Which biaxial strain in the (001) plane gives WO3 (ReO3 type) a band gap of 0.515 eV? A result within 0.006 eV counts as a hit. Runs are made with PBE in Quantum ESPRESSO. The runs are limited to -2, -1, 0, +1 and +2 %.

We start at 0 %. The result is 0.628 eV. The value is too high. To find the direction, we try +1 %. This gives 0.570 eV. Draw a straight line through the last two results. It meets the target near +1.9 %. The closest setting we can use is +2 %, which gives 0.512 eV. The tolerance is met. The search took three runs in total.